Matching a target maximum zone-centre phonon frequency without LO shift across crystals of space group F-43m

This search asks which of 12 crystals of space group F-43m has a maximum zone-centre phonon frequency without LO shift of 172 cm⁻¹, within 20 cm⁻¹. We calculate the maximum zone-centre phonon frequency without LO shift with PBEsol in the unnamed plane-wave code, one candidate at a time.

The table below shows the mean nearest-neighbour distance of each candidate, as found in earlier calculations.

```
candidate   mean nearest-neighbour distance (Å)
AlNiCu2                                  2.4686
MnCoPtGe                                 2.5800
LiAlCo4Se8                               2.3652
HfGeO4                                   1.7707
ZrNi4Cu                                  2.4703
InCu4Sn                                  2.6465
MnInAgPd                                 2.7696
CrFeCoGe                                 2.4410
SiGe6O8                                  1.8291
MnCoRhGe                                 2.5319
MnCoOsSi                                 2.4916
TiAlCuRh                                 2.6074
```

Earlier results for crystals of space group F-43m show that those with a larger mean nearest-neighbour distance mostly have a lower maximum zone-centre phonon frequency without LO shift. This guides the choice among the candidates.

1. The first candidate is CrFeCoGe, with a maximum zone-centre phonon frequency without LO shift of 259 cm⁻¹.
2. Since the value is too high, we move to a larger mean nearest-neighbour distance and calculate MnCoRhGe (2.5319 Å), which yields 257 cm⁻¹.
3. Too high, so we choose InCu4Sn, whose mean nearest-neighbour distance is larger at 2.6465 Å. Its result is 285 cm⁻¹.
4. The rule of thumb fails for InCu4Sn, whose result moves away from the target. Other factors besides the mean nearest-neighbour distance matter. Since the value is too high, we move to a larger mean nearest-neighbour distance and calculate MnInAgPd (2.7696 Å), which yields 178 cm⁻¹.

The result falls within the tolerance of the target, so this crystal is the one sought, found after four runs.